Goal: a Fermi velocity of 3.99 ×10⁵ m/s for AgIrW2 (Pmm2), within 0.01 ×10⁵ m/s, by tuning the pressure. Calculations: PBE in GPAW 26.7.0. Runs are possible at 0, 3, 6 and 12 GPa and at no other setting.

I started at 0 GPa and got 3.83 ×10⁵ m/s. My starting point was already at the end of the range, and the result there was too low. That leaves only one direction to go, so the next run was 6 GPa, which gave 3.92 ×10⁵ m/s. A straight line through the last two runs reaches the target at about 10.7 GPa. The nearest setting available is 12 GPa, which gives 3.99 ×10⁵ m/s. This is within tolerance, so the search ends after three runs.